# Crystals of space group P6_3mc screened for a given mean nearest-neighbour distance

The task was to find which of 11 crystals of space group P6_3mc had a mean nearest-neighbour distance of 2.8208 Å, within 0.0400 Å. The mean nearest-neighbour distance was calculated with r2SCAN in the unnamed code for one candidate at a time.

Before the search, the mean atomic mass of every candidate was already known. The values are listed here.

```
candidate  mean atomic mass (u)
HfSiC2                    57.65
SiC                       20.05
AlGa2N3                   34.74
Zn2CdO3                   48.53
Zn2CdSe3                  80.01
ScAuGe                   104.85
GeSnO4                    42.56
La7Ni3                   114.84
NaSnP                     57.56
Zn2CdS3                   56.56
ScCdGe                    76.67
```

Earlier results for crystals of space group P6_3mc showed that those with a higher mean atomic mass mostly had a larger mean nearest-neighbour distance, and this guided the choice of candidates.

ScAuGe was taken first, and its mean nearest-neighbour distance came out at 2.6758 Å. That was too low, so a crystal with a higher mean atomic mass came next: La7Ni3, whose mean atomic mass was 114.84 u. It gave 2.8500 Å. This crystal met the requirement, and no further candidates were checked.